The aim is to find, among 13 crystals that contain silicon, a crystal whose maximum lasting d-shell moment is 0.208 μB to within 0.010 μB. Candidates are calculated one after another using PBEsol+DMFT in w2dynamics 1.1.5 on the bands of Quantum ESPRESSO 7.5. The structures used here are those obtained from an earlier relaxation with r2SCAN. The calculations assume a paramagnet at 600 K. Earlier calculations provide the maximum instantaneous d-shell moment for every candidate, as given in the following table.

| candidate | structure | max. instantaneous moment of a d shell (μB) |
|---|---|---|
| MoSi2C3 | P3m1 | 1.748 |
| ZrTiSi3Ge | C2 | 1.620 |
| PdPt3Si4 | Pm | 0.775 |
| Zr3MoSi2 | Fmm2 | 1.795 |
| Mn8Co4SiGe3 | P-43m | 3.578 |
| Co3Si | P6_3/mmc | 1.434 |
| Ta3NbSi2 | Fmm2 | 1.723 |
| VW2Si6 | Fmmm | 1.802 |
| Ti2TaSi2 | P4/mbm | 1.618 |
| CoSiGe | P4/nmm | 1.297 |
| TiPtSi | half-Heusler | 1.573 |
| MoSiC2 | P6_3mc | 1.744 |
| Fe8Si7Ge | R3 | 1.640 |

The selection is guided by a trend seen in earlier results for crystals that contain silicon: those with a larger maximum instantaneous d-shell moment tend to have a larger maximum lasting d-shell moment.

1. Ta3NbSi2 is calculated first. Its maximum lasting d-shell moment is 0.077 μB.
2. The result is too low, so a crystal with a larger maximum instantaneous d-shell moment is taken next: VW2Si6, with a maximum instantaneous d-shell moment of 1.802 μB. It gives 0.212 μB.

The result for VW2Si6, 0.212 μB, is within tolerance, completing the search after two runs.